Using GLLB-SC in GPAW 26.7.0, we calculate the minimum direct gap of 12 crystals of three elements one after the other until one of them comes within 0.10 eV of 4.91 eV. All structures used here were first relaxed with rev-vdW-DF2. We start from the known mean atomic mass of each candidate, listed here.

\begin{tabular}{lr}
\hline
candidate & mean atomic mass (u) \\
\hline
ZrPtS4 (P-3m1) & 69.1 \\
CdSiCl6 (R3) & 44.1 \\
CdSnO2 (P4/nmm) & 65.8 \\
MgPb3O4 (I4mm) & 88.7 \\
MoTeSe (P6\_3mc) & 100.8 \\
SnPb2O3 (P2\_1/m) & 96.9 \\
WMoS4 (P-6m2) & 68.0 \\
ZnPbS2 (R3m) & 84.2 \\
SiPbP2 (R3m) & 74.3 \\
SrGeCl4 (P4/nmm) & 50.3 \\
GeBi4Te7 (P-3m1) & 150.1 \\
Tl3As5O9 (P31m) & 66.6 \\
\hline
\end{tabular}

In crystals of three elements, as earlier results show, the minimum direct gap mostly decreases as the mean atomic mass becomes higher. This served as our guide in the search. We start with CdSnO2, which gives 1.92 eV. Too low, so we move to a lower mean atomic mass. The candidate CdSiCl6 has 44.1 u and gives 6.33 eV. The next candidate is chosen with a straight line through the last two results, which meets the target at a mean atomic mass of about 51.1 u. This is closest to SrGeCl4 (50.3 u), which gives 4.88 eV. This is the crystal we were looking for, so the search ends here.